Here the task is to find which biaxial strain in the (11-20) plane gives Ga2In5As3P4 (R3m) a density of 4.77 g/cm³, within 0.01 g/cm³, and GFN1-xTB calculations in tblite do the work. Now, runs can be done at 0, +1, +2 and +3 %, but not at any other setting.

First we try 0 %. That gives 4.94 g/cm³. The value so far is too high, and since stretching a crystal usually lowers its density, the next setting to try is +2 %, which gives 4.83 g/cm³. Following a straight line through the last two results lands us near +3.1 %. Running at the closest setting, +3 %, we get 4.77 g/cm³. That is close enough, and with three runs made the search is finished.